Which thickness of a film with (001) faces puts the mean nearest-neighbour distance of Al (fcc) at 2.8397 Å, allowing 0.0007 Å either way? Runs with EAM in LAMMPS provide the answer. The calculations could be run only at 4, 10.1, 16.1 and 22.2 Å.

We start at 4 Å. The result is 2.8264 Å.

Starting at one end of the range gave a value below the target. The search can now only go in one direction. It continues with 16.1 Å. The result there is 2.8355 Å.

The step helped, but it fell short. We go further, to 22.2 Å. There the value is 2.8398 Å.

That counts as a match for 2.8397 Å. The search stops after three runs.